For GdN (rock salt), we look for the pressure that brings the density to 9.9 g/cm³, allowing a tolerance of 0.1 g/cm³. Each run is an r2SCAN calculation in VASP. Keep in mind that runs are possible at 0, 4, 8 and 12 GPa and at no other settings.

At 0 GPa, the first calculation yields 9.2 g/cm³. We know that pressure raises the density. With the current value too low, this points to 4 GPa as the next setting, and the run there gives 9.5 g/cm³. Fitting a straight line to the last two points, we expect the target at roughly 9.3 GPa. The closest available choice, 8 GPa, yields 9.7 g/cm³. A linear estimate from the last two runs points to about 12.0 GPa. The nearest setting we can use is 12 GPa, and it gives 9.9 g/cm³. This value is close enough to the target, so the search is finished.

To close, the runs are set out below in the sequence in which they were done.

```json
[
  {"pressure (GPa)": 0, "density (g/cm³)": 9.2},
  {"pressure (GPa)": 4, "density (g/cm³)": 9.5},
  {"pressure (GPa)": 8, "density (g/cm³)": 9.7},
  {"pressure (GPa)": 12, "density (g/cm³)": 9.9}
]
```